# Finding the thickness of a hydrogen-capped film with (11-20) faces that gives Si3Sn (R3m) a chosen band gap

The task: find the thickness of a hydrogen-capped film with (11-20) faces at which Si3Sn (R3m) has a band gap of 1.50 eV, to within 0.03 eV. We compute with HSE06 in VASP. The calculations start from structures already relaxed with PBE. The set of possible settings consists of 6.1, 8.1, 10.2 and 12.2 Å and nothing in between.

The first run, at 10.2 Å, gives 1.63 eV.

This exceeds the target, and one point cannot tell the direction. A second run at 8.1 Å gives 1.80 eV.

The direction is wrong. At 12.2 Å, on the other side, we obtain 1.50 eV.

That is close enough to the target 1.50 eV, and the search ends. It takes three runs in total.